One at a time, 10 crystals that contain fluorine are calculated with HSEsol in VASP until one has a band gap of 2.01 eV, within 0.30 eV. The structures were relaxed beforehand with r2SCAN. For all candidates the mean atomic mass is known beforehand:

| candidate | mean atomic mass (u) |
|---|---|
| VCuI2F (P2/m) | 77.46 |
| VCuBr2F (P2/m) | 58.66 |
| KCdF3 (cubic perovskite) | 41.70 |
| NaF (rock salt) | 20.99 |
| CaCdBiF (P4/nmm) | 95.12 |
| Ti4Pb2O9F2 (C2/m) | 46.34 |
| SrMnSbF (P4/nmm) | 70.83 |
| KMgF3 (cubic perovskite) | 24.08 |
| VCuCl2F (P2/m) | 40.88 |
| Na3GaF6 (Fm-3m) | 25.27 |

For crystals that contain fluorine, earlier results link a higher mean atomic mass to lower values of band gap in most cases, which guides the choice of candidate. The first candidate is CaCdBiF, with a band gap of 0.60 eV. The value is too low, so VCuI2F is tried next for its lower mean atomic mass of 77.46 u. It gives 1.42 eV. By a straight line through the last two points, the target lies at a mean atomic mass near 64.75 u. The closest candidate left, SrMnSbF at 70.83 u, yields 1.61 eV. Through the last two results, a straight line meets the target near a mean atomic mass of 56.87 u. VCuBr2F, with 58.66 u, is closest of those left and gives 1.95 eV. Being close enough to 2.01 eV, this crystal ends the search.